Selecting among crystals that contain tin by minimum direct gap

Here the aim is to find, among 10 crystals that contain tin, one with a minimum direct gap of 3.22 eV, within 0.10 eV. The calculations use PBEsol in SIESTA 5.4.2 and cover one candidate at a time.

Earlier calculations give the volume per atom for every candidate. They are listed below.

```
candidate	structure	volume per atom (Å³)
Si3Ge3Sn2	Cm	24.87
Hf2TiSnO8	Immm	11.93
Mg4SiSnO8	P2/m	10.06
Ba2TiSnO6	Fm-3m	13.43
Si14GeSn	P-42m	21.20
TiSnO4	Pnc2	11.27
Sn3As4	P-43m	27.46
SnO2	P6_422	22.21
Ba2SnO4	I4/mmm	16.49
TiPt2SnS8	C2/m	20.27
```

For crystals that contain tin, a larger volume per atom mostly goes with a smaller minimum direct gap. The search uses this as a guide. First, Ba2SnO4 is calculated. The result is 2.77 eV. The result is too low. The next candidate is Ba2TiSnO6, with a smaller volume per atom of 13.43 Å³. It gives 2.75 eV. For Ba2TiSnO6, the value moved away from the target, against the rule. The volume per atom alone does not decide the result. The search continues. Since the result is too low, TiSnO4 comes next. Its volume per atom of 11.27 Å³ is smaller. The calculation gives 2.75 eV. This falls short of the target. The next crystal, Mg4SiSnO8, has a smaller volume per atom of 10.06 Å³. Its result is 3.28 eV. Mg4SiSnO8 gives 3.28 eV, which meets the target.